One of 10 crystals of space group P3m1 is to be found whose formation energy is -0.29 eV/atom, to within 0.06 eV/atom. PBEsol calculations in ABINIT 10.8.3 treat one candidate at a time.

The mean nearest-neighbour distance of each candidate is known from earlier calculations and listed below.

| candidate | mean nearest-neighbour distance (Å) |
|---|---|
| LuAlO3 | 1.93 |
| GaIn2N3 | 2.05 |
| Ga2InBi3 | 2.77 |
| ZnPbSe2 | 2.56 |
| InCuNF | 2.01 |
| SiGe2Pb3 | 2.71 |
| GaInSb2 | 2.70 |
| RbAu3PI | 2.60 |
| HfSi3C4 | 1.92 |
| Zr2CN | 2.29 |

For crystals of space group P3m1, a larger mean nearest-neighbour distance has mostly gone with a higher formation energy in earlier results, and the choice follows this.

First candidate: ZnPbSe2, with -0.43 eV/atom. The value falls short of the target, so the choice moves to a larger mean nearest-neighbour distance. RbAu3PI (2.60 Å) gives -0.25 eV/atom. This is the crystal sought, and the search stops here after two runs.